**Volume per atom of NiSi2 (fluorite) as a function of biaxial strain in the (001) plane**

The target is a volume per atom of 13.62 Å³ for NiSi2 (fluorite), within 0.01 Å³. I varied the biaxial strain in the (001) plane and calculated each setting with MACE-MPA-0 in MACE. At the moment the only settings I can compute are -0.75, 0, +0.75 and +1.5 %.

The first run, at 0 %, gives 13.47 Å³. Right now the value is too low. Since stretching a crystal usually gives it more volume, I moved to +1.5 %. The value there is 13.62 Å³. That result meets the target within the tolerance. No further runs are needed.